A search was undertaken among 10 films that contain oxygen for an ionisation energy of 2.6 eV, within 0.2 eV. Candidates are treated individually, with PBE in VASP 6.6.1. The mean nearest-neighbour distance of each candidate is known from earlier calculations and is listed below.

```
candidate         crystal structure    film  mean nearest-neighbour distance (Å)
TeO2(001)                P2_12_12_1  13.2 Å                                 1.89
Al2O3(010)                     Pnnm  14.6 Å                                 1.72
TaGaO4(010)                  Pmc2_1  15.0 Å                                 1.95
SrCu2O3(100)                   Cmmm   4.0 Å                                 1.96
HfGeO4(001)                  I4_1/a  10.6 Å                                 1.85
AlGaAg2O4(11-20)              P-3m1   7.4 Å                                 1.94
BaO(110)                  rock salt   7.9 Å                                 2.52
Y2SO2(11-20)                  P-3m1   7.6 Å                                 2.30
Sr2CuO3(010)                   Immm   8.0 Å                                 2.12
ScGaIn2O6(11-20)              P-6m2   5.1 Å                                 1.98
```

The choice among the candidates draws on earlier results for films that contain oxygen, in which those with a larger mean nearest-neighbour distance mostly have a lower ionisation energy. The first candidate is Sr2CuO3(010), whose ionisation energy comes out as 3.6 eV. Since the value exceeds the target, the next candidate was chosen with a larger mean nearest-neighbour distance. This is Y2SO2(11-20), at 2.30 Å, and the result was 4.6 eV. Contrary to the guiding tendency, Y2SO2(11-20) led away from the target, which suggests that factors other than mean nearest-neighbour distance play a part. Further candidates are examined below. Since the value exceeds the target, the next candidate was chosen with a larger mean nearest-neighbour distance. This is BaO(110), at 2.52 Å, and the result was 2.7 eV. The target is thus met by BaO(110), at 2.7 eV.